Screening crystals of space group R3 for a target shear modulus

Which of 11 crystals of space group R3 has a shear modulus of 52 GPa, within 3 GPa? We calculate the shear modulus one candidate at a time with MACE-MPA-0 in MACE 0.3.16. The candidates and their volumes per atom, known from earlier calculations, are listed below.

| candidate | volume per atom (Å³) |
|---|---|
| MgHgSi2S6 | 19.30 |
| LiCuBi2S6 | 21.72 |
| FeRuBi2O6 | 12.99 |
| Ti3CuAgP6TeO24 | 13.57 |
| Be4CdAu3 | 13.29 |
| Al4Pt3Rh | 14.49 |
| Co3IrSi4 | 11.47 |
| LuGa3O6 | 10.84 |
| ScCuSn2O6 | 12.49 |
| Li2TaOsS6 | 18.21 |
| AlGaIn2Se6 | 23.92 |

Among crystals of space group R3, a larger volume per atom has mostly gone with a lower shear modulus in earlier results, which helped direct the search.

The first calculation, for Co3IrSi4, yields 115 GPa.

With the result too high, the search moves to LiCuBi2S6, whose volume per atom of 21.72 Å³ is larger, and obtains 13 GPa.

A straight line through the last two results puts the target at a volume per atom of about 17.80 Å³. Of the remaining candidates, Li2TaOsS6 comes closest (18.21 Å³), and it gives 16 GPa.

The result is below the target, so FeRuBi2O6, with a smaller volume per atom of 12.99 Å³, is calculated next and gives 40 GPa.

To raise the result, we choose a crystal with a smaller volume per atom, ScCuSn2O6 at 12.49 Å³, which gives 56 GPa.

After five runs, no untried candidate remains with a volume per atom between 12.49 Å³ and 12.99 Å³, which is the interval where the results and the guiding rule place the wanted crystal. Of the crystals computed, ScCuSn2O6 came closest, with 56 GPa.